Setting the refractive index of Mg4SiSnO8 (F-43m) by varying the share of Mg replaced by Zn

We ask at which share of Mg replaced by Zn the refractive index of Mg4SiSnO8 (F-43m) reaches 1.836, within 0.010. We answer this with r2SCAN+D3(BJ)-ATM calculations in the unnamed code. Calculations are available only at 0, 25, 50, 75 and 100 %.

We start at 75 %. This gives 1.962.

This value is too high. One run does not show the direction, so we try 50 %. It gives 1.903.

The last two runs define a straight line. This line meets the target at about 22 %. We use 25 %, the nearest available setting, and obtain 1.841.

The search is complete after three runs, as this result lies within the tolerance.

The table below gives every run in chronological order.

```
share replaced (%)  long-wavelength refractive index
75                                             1.962
50                                             1.903
25                                             1.841
```